# Search among crystals of space group C2/m for a crystal with a set band gap

Among 15 crystals of space group C2/m, a crystal with a band gap of 0.88 eV, within 0.20 eV, is sought. Candidates are calculated one after the other with r2SCAN+D3(BJ) in VASP 6.6.1. Relaxation of the crystal structures was carried out earlier with PBE+D3(BJ).

Each candidate is listed below with its mean atomic mass, which was known beforehand.

| candidate | mean atomic mass (u) |
|---|---|
| CdHgCl4 | 75.80 |
| LiO8 | 14.99 |
| CuBiCl4 | 69.05 |
| Mg2SnBr6 | 71.86 |
| LiGaCl4 | 36.41 |
| Sn2Se3S | 84.40 |
| MgCdCl4 | 46.42 |
| CdPTe3 | 105.24 |
| Sb2Te2S | 106.16 |
| MgZnH4O4 | 15.77 |
| InTe | 121.21 |
| Sn3Se2S4 | 71.37 |
| Bi2Sb4Te3Se6 | 117.44 |
| Sb4Te3S3 | 96.60 |
| MgCdH4O4 | 20.47 |

For crystals of space group C2/m, it is known from earlier results that a higher mean atomic mass mostly goes with a smaller band gap. Candidates are chosen with this in mind.

1. A first calculation was made for CdHgCl4, giving 2.78 eV.
2. The last result lies above the target, which points to a crystal with a higher mean atomic mass. Bi2Sb4Te3Se6, at 117.44 u, produces 0.51 eV.
3. From a straight line through the last two points, the target is expected at a mean atomic mass of about 110.65 u. The run was made for Sb2Te2S, whose mean atomic mass of 106.16 u is closest, giving 0.00 eV.
4. Contrary to the rule of thumb, Sb2Te2S gave a value further from the target, which shows that the mean atomic mass does not decide the matter alone. The search was then continued. Since the result was too low, Sb4Te3S3 was chosen next for its lower mean atomic mass of 96.60 u. A value of 0.00 eV was obtained.
5. The value is too low. The search moves to a lower mean atomic mass. For Sn2Se3S, with 84.40 u, the result is 0.79 eV.

This crystal is therefore taken to be the one sought, and the search is concluded after five runs.